The task is to set the thickness of a film with (10-10) faces so that the band gap of ZnSe (wurtzite) is 1.825 eV, give or take 0.030 eV. We use PBEsol calculations in GPAW 26.7.0. Only the following settings are possible for the runs: 3.4, 6.9, 10.3 and 13.8 Å.

The first result, at 3.4 Å, is 2.287 eV. The search started at one end of the range, and the result was too high. That leaves only the settings on one side. I chose 6.9 Å for the next run. The result was 1.846 eV. So the target of 1.825 eV is met within the tolerance. It took two runs.